### Pressure required for a target Fermi velocity in VPt (Pmma)

Target: a Fermi velocity of 3.269 ×10⁵ m/s for VPt (Pmma), within 0.007 ×10⁵ m/s. Variable: pressure. Method: PBEsol in FLEUR. The calculations use structures relaxed earlier with r2SCAN. The available settings are limited to 0, 2.5, 5 and 10 GPa.

The first run, at 0 GPa, gives 3.120 ×10⁵ m/s. The first run used the setting at one end of the range, and its value came out too low. That leaves only the settings on one side, so 2.5 GPa is tried next. It gives 3.159 ×10⁵ m/s.

A straight line through the last two runs reaches the target at about 9.6 GPa. The nearest available setting, 10 GPa, gives 3.270 ×10⁵ m/s. The target was 3.269 ×10⁵ m/s. This result is within tolerance, and the search stops here.

Complete run log, in sequence:

| pressure (GPa) | mean Fermi velocity (×10⁵ m/s) |
|---|---|
| 0 | 3.120 |
| 2.5 | 3.159 |
| 10 | 3.270 |